The goal is a volume per atom of 11.2 Å³ for MgZnO2 (R3m), within 0.1 Å³. We vary the pressure and calculate with PET-MAD-S 1.6 in UPET. Calculations are available only at 0, 2, 4 and 8 GPa.

The first run, at 2 GPa, gives 11.6 Å³. The current result is too high. It is known that pressure lowers the volume per atom. The search therefore moves to 4 GPa, which gives 11.5 Å³. The last two runs suggest, by a straight line, about 10.0 GPa. The closest setting we can use is 8 GPa. It yields 11.2 Å³. This is within the tolerance of the target, so the search stops.

The table below lists all runs in the order in which they were made.

```
pressure (GPa)  volume per atom (Å³)
2                               11.6
4                               11.5
8                               11.2
```